Which of the crystals of space group P6_3/mmc that contain silicon has the shear modulus I was after

Here the goal is a shear modulus of 39.69 GPa, to within 4.00 GPa, among 9 crystals of space group P6_3/mmc that contain silicon. I did the calculations one by one with PET-MAD-S 1.6 in UPET.

Here is the formation energy for each candidate, taken from earlier calculations:

| candidate | formation energy (eV/atom) |
|---|---|
| Zr4SiC3 | −0.9808 |
| Ti4SiC3 | −0.9941 |
| NaSiPb | 0.1395 |
| Ti3AlSi2 | −0.3124 |
| HfTiSi | −0.5523 |
| Zr2RuSi | −0.3462 |
| Hf4SiC3 | −1.0205 |
| Ti3SiB2 | −0.4635 |
| CuAgSi | 0.2342 |

In earlier results for crystals of space group P6_3/mmc that contain silicon, the ones with a higher formation energy mostly had a lower shear modulus, which is what I used here.

1. First I calculated Hf4SiC3 and got 122.19 GPa.
2. Since the value is too high, the next choice is Ti3AlSi2, whose formation energy is higher at −0.3124 eV/atom. The result is 38.70 GPa.

This crystal is the one I was searching for.